The task is to determine the biaxial strain in the (001) plane that brings the strain normal to the plane of ZrTiN2 (P4/mmm) to 1.53 % ± 0.10 %, by calculations with MACE-MPA-0 in MACE. Calculations are available only at -2.4, -1.2, +1.2 and +2.4 %.

Starting at −1.2 %, the calculation returns 0.73 %. The value so far is too low. Since a crystal that is stretched in a plane usually gets thinner across it, the next setting is −2.4 %. It gives 1.49 %. This is within the tolerance, and the search ends.